We search for the biaxial strain in the (110) plane that brings the band gap of GaAlN2 (P-4m2) to 2.730 eV ± 0.020 eV, using PBE+D3(BJ) in GPAW 26.7.0. No settings other than -1.5, 0, +1.5 and +3 % can be run.

The first run, at 0 %, gives 2.688 eV. The value is below the target. To see the direction of change, the next run is at -1.5 %, which gives 2.730 eV. The tolerance is met, and the search concludes.